## Which of the films with (11-20) faces that contain phosphorus has the wanted electron affinity

The search covers 11 films with (11-20) faces that contain phosphorus. Goal: an electron affinity of 3.556 eV, within 0.030 eV. Each candidate is run separately with PBE in CP2K. Earlier calculations give the band gap of each candidate:

```
candidate,crystal structure,film,band gap (eV)
Cd2PCl(11-20),–,"9 Å, P at the surface",0.812
Cd4BiPCl2(11-20),–,"9 Å, Bi at the surface",0.546
In5As2P2N(11-20),R3m,8.3 Å,0.725
Al2GaAs2P(11-20),P3m1,4.0 Å,1.952
Ga5SbAs2P2(11-20),R3m,8.1 Å,1.009
Cd4SbPCl2(11-20),–,"9 Å, Sb at the surface",0.626
In2AsP(11-20),R3m,10.7 Å,0.804
CdSnP2(11-20),R3m,4.2 Å,1.391
GaIn2As2P(11-20),P3m1,4.2 Å,1.660
Ga5As4P(11-20),R3m,4.0 Å,1.635
In5As4P(11-20),R3m,8.7 Å,0.862
```

For films with (11-20) faces that contain phosphorus, a larger band gap has mostly come with a smaller electron affinity in earlier results, and the choice uses this.

A first run on In5As4P(11-20) returns an electron affinity of 4.097 eV. The last result is above the target, so the search moves to a larger band gap. Ga5As4P(11-20), with 1.635 eV, gives 3.550 eV. With this result, the crystal sought is identified.